In-plane stress of CoIrSiGe (P2_1) as a function of biaxial strain in the (001) plane

The runs below seek the biaxial strain in the (001) plane at which CoIrSiGe (P2_1) has an in-plane stress of 3.6 GPa, within 0.6 GPa. All of them were carried out with PBE in VASP 6.6.1. Runs can be carried out at -3, -1.5, +1.5 and +3 % and at no other settings.

The search begins at -1.5 %, where the result is -3.1 GPa.

The value so far was too low, and since more stretching needs more tensile stress, the search moved to +1.5 %, which gave 3.4 GPa.

As this lies within the tolerance of the target, the search ended at this point.